Films with (111) faces screened for a given ionisation energy

This search went through 11 films with (111) faces to find one with an ionisation energy of 2.9 eV, within 0.2 eV, with the ionisation energy obtained for each candidate in turn from r2SCAN calculations in GPAW.

The table below gives the mean nearest-neighbour distance for each candidate, taken from calculations made earlier.

| candidate | crystal structure | film | mean nearest-neighbour distance (Å) |
|---|---|---|---|
| CaF2(111) | – | 9 Å, F at the surface | 2.3594 |
| CaCl2(111) | fluorite | 11.5 Å | 2.9004 |
| Na2S(111) | antifluorite | 3.8 Å | 2.8040 |
| Rb2S(111) | antifluorite | 13.6 Å | 3.3614 |
| Cs2TeCl6(111) | Fm-3m | 18.1 Å | 2.8015 |
| Ba2Si(111) | antifluorite | 9.3 Å | 3.4737 |
| Cu2O(111) | Pn-3m | 9.8 Å | 1.8438 |
| K2S(111) | antifluorite | 8.6 Å | 3.1961 |
| Rb2SnCl6(111) | Fm-3m | 5.8 Å | 2.6626 |
| CdF2(111) | fluorite | 6.2 Å | 2.3295 |
| Mg2Ge(111) | antifluorite | 11.0 Å | 2.7241 |

The choice of the next candidate followed earlier results for films with (111) faces, in which a larger mean nearest-neighbour distance was mostly accompanied by a lower ionisation energy.

1. First, Mg2Ge(111) was calculated, giving an ionisation energy of 3.3 eV.
2. The result was above the target, and we moved to a larger mean nearest-neighbour distance with Na2S(111) (2.8040 Å), which gave 4.1 eV.
3. Against expectation from the rule of thumb, the value for Na2S(111) moved away from the target, so other factors besides mean nearest-neighbour distance played a part. The search was continued. With the result too high, we chose CaCl2(111), whose mean nearest-neighbour distance of 2.9004 Å was larger. Its calculation gave 7.7 eV.
4. CaCl2(111) did not follow the rule of thumb, and its result ended further from the target. The mean nearest-neighbour distance therefore did not fully decide the outcome, and we carried on. Since the value was too high, the next candidate had a larger mean nearest-neighbour distance. This was Ba2Si(111), with a mean nearest-neighbour distance of 3.4737 Å, and it gave 2.0 eV.
5. A straight line through the last two results put the target at a mean nearest-neighbour distance of about 3.3832 Å. Of the candidates left, Rb2S(111) came nearest, at 3.3614 Å, and it gave 3.0 eV.

That result matched 2.9 eV within the tolerance, so the search stopped after five runs.